**Reaching a set minimum direct gap in LuAlGa2O6 (Cm) by adjusting the biaxial strain in the (001) plane**

At which biaxial strain in the (001) plane does the minimum direct gap of LuAlGa2O6 (Cm) come to 2.09 eV, within 0.04 eV? Calculations with PBE+D3(BJ) in SIESTA answer this. Results are available for -3, -1.5, 0, +1.5 and +3 %, and nowhere in between.

First, at 0 %: 2.57 eV. At this point the value is too high. To find out which way to go, a run at −3 % is added, and it gives 2.92 eV. A linear estimate from the previous two runs gives about +4.1 %. Next comes +3 %, the nearest available setting, with 2.10 eV. With the target of 2.09 eV met within the tolerance, the search ends.